# Which share of O replaced by S gives Sr2CuO3 (Immm) the volume per atom we want?

Calculations with r2SCAN, run in VASP, are used here to find the share of O replaced by S that brings the volume per atom of Sr2CuO3 (Immm) to 16.034 Å³ within 0.700 Å³. The calculations can only be run at a fixed set of settings: 0, 33.3, 66.7 and 100 %.

The first run, at 66.7 %, gives 20.427 Å³. The value is above the target. With a single point the direction is unclear, so the next run is at 33.3 %, giving 17.990 Å³. The last two points, joined by a straight line, suggest about 6 %. Taking the nearest setting, 0 %, the result is 14.549 Å³. Neither 0 % nor 33.3 % lands within the tolerance, although these neighbouring settings give results on either side of 16.034 Å³. The nearer one is 0 %, with 14.549 Å³. Interpolating in a straight line, the target would be reached at about 14 %.